Problem: at which biaxial strain in the (001) plane does the volume per atom of InAs (zinc blende) reach 27.2 Å³, to within 0.1 Å³? We answer this with PBEsol+D3 calculations in SIESTA. Keep in mind that calculations are available only at -4.5, -3, -1.5 and 0 %, so the answer has to be one of these settings.

We start at 0 % and obtain 28.0 Å³. So far the result is too high. Recall that stretching a crystal usually gives it more volume. Following that, we try −1.5 % next and obtain 27.7 Å³. A linear estimate from the last two points puts the target near −4.0 %. We take the closest setting, −4.5 %, and obtain 26.8 Å³. Drawing a straight line through the last two results, we expect the target at about −3.2 %. The nearest setting we can use is −3 %, and it gives 27.3 Å³. This is within the tolerance, so the search stops here.